Using VASP with PBE, I went through 8 crystals with the fluorite structure one at a time to find one with a Drude plasma energy of 6.3 eV, within 0.1 eV. For each candidate, the Fermi velocity from earlier calculations is as follows.

| candidate | mean Fermi velocity (×10⁵ m/s) |
|---|---|
| TiH2 | 1.892 |
| ScH2 | 5.472 |
| MoH2 | 5.583 |
| CoSi2 | 7.445 |
| NiSi2 | 6.932 |
| LiGa2 | 11.612 |
| CrH2 | 3.297 |
| VH2 | 3.368 |

Among crystals with the fluorite structure, a higher Fermi velocity has mostly gone with a higher Drude plasma energy in earlier results, so the search uses that as a guide. Candidate 1 is NiSi2, with a Drude plasma energy of 5.7 eV. Too low. Going to a higher Fermi velocity, I picked CoSi2 (7.445 ×10⁵ m/s), which gives 6.3 eV. This crystal fits the target of 6.3 eV. The search ends here.